Searching among crystals of space group P31m that contain phosphorus for a prescribed formation energy

Among 9 crystals of space group P31m that contain phosphorus, a crystal with a formation energy of -0.226 eV/atom within 0.009 eV/atom is sought. The candidates are calculated one after another with PBEsol in VASP.

Earlier calculations provide the volume per atom for each candidate, as summarized below.

| candidate | volume per atom (Å³) |
|---|---|
| Ga3In3Sb5P | 29.87 |
| Al3GaB2P6 | 17.09 |
| Al5GaP6 | 20.41 |
| GaIn5P6 | 24.41 |
| Al3Ga3SbAs3P2 | 22.75 |
| Mg3Si2GeP6 | 21.55 |
| Al3Ga3As2PN3 | 16.12 |
| B6SbP5 | 12.44 |
| In6Sb2As3P | 29.72 |

Earlier results indicate that, within crystals of space group P31m that contain phosphorus, the formation energy mostly rises with the volume per atom: those with a larger volume per atom have a higher formation energy. The search was directed on this basis.

1. For In6Sb2As3P, the first crystal calculated, the formation energy comes out as -0.135 eV/atom.
2. The result lies above the target. Accordingly, GaIn5P6, whose volume per atom of 24.41 Å³ is smaller, is calculated next and gives -0.226 eV/atom.

This crystal meets the target within the tolerance and is thus the one being looked for.